Calculations with PBEsol in GPAW 26.7.0 show at which strain along [11-20] under uniaxial stress the minimum direct gap of Y3AlO6 (R3) comes to 4.66 eV, within 0.01 eV. Only the settings -3.6, -2.4, -1.2 and 0 % are available for runs.

At -1.2 %, the first run yields 4.74 eV.

This lies above the target. To learn which way to go, a second run follows at -2.4 %. It yields 4.80 eV.

Drawing a straight line through the last two results gives about +0.4 %. The run at 0 %, the nearest setting, yields 4.66 eV.

This is close enough to the target of 4.66 eV. The search stops here.